Target: an ionisation energy of 4.47 eV for SnC (zinc blende), within 0.01 eV. The setting to vary is the thickness of a hydrogen-capped film with (110) faces. All runs use PBEsol in VASP. Settings are fixed in advance. They are 5.3, 7.1, 8.9 and 10.7 Å, and runs are possible at these only.

The search starts at 7.1 Å. The result is 4.56 eV. The value is above the target. One run does not show which way to go. So a second run is made at 10.7 Å, giving 4.46 eV. That is close enough to 4.47 eV. No further runs are needed.